We have 14 crystals that contain bismuth and want the one whose formation energy is -0.49 eV/atom, give or take 0.04 eV/atom. Using PBEsol in the unnamed code, we compute the formation energy candidate by candidate. From earlier calculations we already know the mean nearest-neighbour distance of each candidate:

```
candidate,mean nearest-neighbour distance (Å)
ThBi (CsCl type),3.366
ThBi (Imma),3.308
K2BiSbO4 (C2),2.196
Sr2Mg3CdBi2Sb2 (Cm),2.984
In4Bi3As (P-43m),2.770
CeCu2BiSe2O2 (P4mm),2.397
Cs2BiSbO4 (C2),2.263
Cd2BiSbO6 (R3),2.091
LaCu2BiSe2O2 (P4mm),2.397
CdBiO3 (R3),2.178
NdCu2BiSe2O2 (P4mm),2.383
Sr2MgCd3Bi2Sb2 (Cm),2.985
ScGeBiTe4 (I-4m2),2.909
Ag2BiSbO4 (C2),2.046
```

The choice is guided by earlier results for crystals that contain bismuth, in which those with a larger mean nearest-neighbour distance mostly have a higher formation energy. The first candidate is Sr2Mg3CdBi2Sb2, and its formation energy comes out as -0.63 eV/atom. Below the target, so we choose Sr2MgCd3Bi2Sb2, whose mean nearest-neighbour distance of 2.985 Å is larger, and obtain -0.50 eV/atom. So this is the crystal we wanted, and the search ends here.